This section searches for the biaxial strain in the (0001) plane that brings the strain normal to the plane of LiOsO3 (R-3c) to 0.880 %, to within 0.200 %, using LAK calculations in VASP 6.6.1. Only the settings -1.5, -0.75, +0.75 and +1.5 % are available for runs.

A first run is made at +1.5 %. It gives -1.679 %.

Here the value is too low, and a crystal that is stretched in a plane usually gets thinner across it. This points to -0.75 % as the next setting, which yields 0.873 %.

Since this falls within the tolerance, the search is complete after two runs.